Calculations with GFN1-xTB, run in tblite, are used to find the biaxial strain in the (0001) plane that gives B2PN (R3m) a maximum zone-centre phonon frequency without LO shift of 949.6 cm⁻¹ within 2.0 cm⁻¹. Only the settings -2, -1, 0, +1 and +2 % are available for runs.

The search begins at -1 %, with a result of 963.4 cm⁻¹. As the value is above the target and one run cannot show the direction, the next run is at -2 %. The result is 973.7 cm⁻¹. From a straight line through the last two points, about +0.3 % is expected to meet the target. The nearest setting is 0 %, and it gives 953.3 cm⁻¹. The change was in the right direction but too small. A run further on, at +1 %, gives 945.5 cm⁻¹. Since 0 % and +1 % are neighbours among the available settings and bracket the target of 949.6 cm⁻¹ without either meeting the tolerance, no suitable setting exists. The better of the pair is 0 %, which gives 953.3 cm⁻¹. A linear fit between the two results puts the crossing at about +0.5 %.